# Which biaxial strain in the (0001) plane gives Ti3Co3Si2Ge (P-62m) the density of states near the Fermi level we want

The question is at which biaxial strain in the (0001) plane the density of states near the Fermi level of Ti3Co3Si2Ge (P-62m) reaches 0.868 states/eV per atom, within 0.008 states/eV per atom. I answered it with PW91 calculations in SIESTA. The structures were not relaxed with the method used here. That step was done with PBE. I can only run it at -1.6, -0.8, 0, +0.8 and +1.6 %.

I started at 0 %. That gives 0.776 states/eV per atom.
That lies below the target. A second run at −0.8 % was needed to find the direction. It gives 0.741 states/eV per atom.
The linear estimate from the last two runs is about +2.10 %. I used +1.6 %, the closest setting, and got 0.870 states/eV per atom.
That is within the tolerance, so the search stops here.